### A step-by-step screen of crystals of two elements for a wanted volume per atom

Here we search among 13 crystals of two elements for a crystal with a volume per atom of 11.1 Å³, give or take 0.6 Å³. Each candidate is calculated separately with BLYP+D3 in GPAW.

To guide the search, we use the mean atomic mass, which is already known for every candidate and is listed in the following table.

| candidate | structure | mean atomic mass (u) |
|---|---|---|
| CdSe | wurtzite | 95.7 |
| SiO2 | R32 | 20.0 |
| ZnS | wurtzite | 48.7 |
| GaP | wurtzite | 50.3 |
| TiO2 | P4_2/mnm | 26.6 |
| HfS2 | CdI2 type | 80.9 |
| MoP | WC type | 63.5 |
| GaN | wurtzite | 41.9 |
| TaS2 | P6_3/mmc | 81.7 |
| TaS2 | CdI2 type | 81.7 |
| ZrSe2 | CdI2 type | 83.1 |
| SnSe2 | CdI2 type | 92.2 |
| SnS2 | CdI2 type | 60.9 |

A helpful pattern comes from earlier results for crystals of two elements: when the mean atomic mass is higher, the volume per atom is mostly larger too. We use this to decide where to look.

A first calculation for HfS2 gives 22.8 Å³. This is too high, so we next try a crystal with a lower mean atomic mass: TiO2, whose mean atomic mass is 26.6 u. It gives 10.7 Å³. With this result we have found the crystal we were after, and no further calculations are needed. In total, the search for 11.1 Å³ took two runs.